Which of 14 crystals that contain fluorine has a density of 5.4 g/cm³, within 0.1 g/cm³? Candidates are calculated one at a time with PET-MAD-S 1.6 in UPET.

Each candidate is listed with its known mean atomic mass:

```
candidate         structure  mean atomic mass (u)
CsCaF3     cubic perovskite                 46.00
LuF3              ReO3 type                 57.99
Rb2ClF                 Pma2                 56.35
CaMgBiF              P4/nmm                 73.09
K2SnPbF6             P4/mmm                 51.81
Rb2CaZnF6            P4/mmm                 39.04
Cs2PtClF5              I4mm                 65.70
Rb2CuBiF6            P4/mmm                 55.75
Ca2ZnF6                Immm                 28.84
K2PdF4               I4/mmm                 37.23
Li2SnF6               P-31m                 27.40
BaZnF4                 R-3m                 46.45
Ca2NF                  R-3m                 28.29
Hg2AsF                  R3m                123.78
```

Within crystals that contain fluorine, candidates with a higher mean atomic mass have mostly shown a higher density in earlier results, which directs the selection. The first candidate is LuF3, with a density of 5.0 g/cm³. Next, with a higher mean atomic mass: Cs2PtClF5 (65.70 u), giving 5.0 g/cm³. To raise the result, CaMgBiF is tried, with a higher mean atomic mass of 73.09 u. It gives 5.4 g/cm³. This is the crystal being looked for. The search ends after three runs.